**The share of Cs replaced by K at which CsCl (CsCl type) attains a given lattice parameter a**

The share of Cs replaced by K is sought at which CsCl (CsCl type) has a lattice parameter a of 3.925 Å, within 0.020 Å, using calculations with LDA in VASP 6.6.1. Runs could be performed at 0, 25, 50, 75 and 100 % and at no other settings.

The initial run at 0 % yields 3.975 Å. The first run, at the extreme end of the available settings, gives a value above the target, so only the settings on one side remain. The next is 50 %, which gives 3.848 Å. A linear estimate from the last two runs puts the target near 20 %. The closest setting available is 25 %, which gives 3.918 Å. The search thus ends after three runs, the target of 3.925 Å being met within the tolerance.